Goal: the share of Lu replaced by La at which the density of CsLuS2 (R-3m) reaches 4.67 g/cm³, within 0.08 g/cm³. Calculations use PBEsol in the unnamed plane-wave code. Calculations can be done for 0, 33.3, 66.7 and 100 % and for no other settings.

Run 1, at 0 %: 5.78 g/cm³. An extreme setting was used for the first run. The value it gave was too high. The search can only move one way from there. 33.3 % came next. It gave 5.28 g/cm³. By a straight line through the last two results, the target lies near 74 %. 66.7 % is the closest setting available. It yields 4.83 g/cm³. Right direction, too short a step. Next: 100 %. Result: 4.43 g/cm³. The search ends without a match. Settings 66.7 % and 100 % bracket the target of 4.67 g/cm³. Neither is close enough. 66.7 % comes closest, with 4.83 g/cm³. Interpolating between the two gives about 80 %.